**The density of states near the Fermi level of films that contain niobium and a search for a set value**

Goal: a density of states near the Fermi level of 0.21 states/eV per atom, within 0.04 states/eV per atom, among 12 films that contain niobium. Candidates are calculated singly with PBE in Quantum ESPRESSO. Previous calculations supply the mean nearest-neighbour distance for all candidates. They are collected in the following table.

```
candidate,crystal structure,film,mean nearest-neighbour distance (Å)
Nb2C(10-10),CdI2 type,10.9 Å,2.16
TiNbB2(010),Amm2,6.6 Å,2.04
Nb2Rh3Ir3(111),–,"9 Å, Rh at the surface",2.64
TiNb2MoN4(11-20),P-6m2,4.4 Å,2.04
Nb2CO(10-10),R-3m,4.6 Å,2.06
HfNbCN(110),P4/mmm,6.7 Å,2.19
NbAl2Ru3(10-10),P-3m1,3.8 Å,2.53
Nb3WC2(10-10),–,"11 Å, W at the surface",2.15
NbInC2(0001),–,"9 Å, In at the surface",2.16
TiNbO4(100),I-4m2,7.8 Å,1.89
Hf3NbN4(100),C2/m,10.4 Å,2.15
NbV(010),Cmmm,9.3 Å,2.65
```

Guide for the search: in earlier results for films that contain niobium, a larger mean nearest-neighbour distance mostly came with a higher density of states near the Fermi level.

For the first candidate, Nb2CO(10-10), the result is 0.68 states/eV per atom. Too high, so we move to a smaller mean nearest-neighbour distance. For TiNbO4(100), with 1.89 Å, the result is 0.22 states/eV per atom. That meets the tolerance. The search ends here after two runs.